The search described here concerns the biaxial strain in the (0001) plane at which the electron mean free path at 300 K of Mg (hcp) attains 23.1 nm, allowing a deviation of 0.3 nm. It relies on calculations with PBEsol, run in the unnamed code. For this purpose, computations are limited to the values -3, -1.5, 0, +1.5 and +3 %.

The first run, at 0 %, gives 26.3 nm. As the value is too high and the direction of change is not yet known, a second run at -1.5 % is performed, with a result of 26.8 nm.

Since the last change led away from the target, a setting on the other side, +1.5 %, is tried next. It gives 24.6 nm. According to a linear estimate from the last two runs, the target lies at about +3.5 %. The calculation is carried out at +3 %, the nearest available setting, and produces 22.9 nm. The value falls within the accepted tolerance, which brings the search to an end after four runs.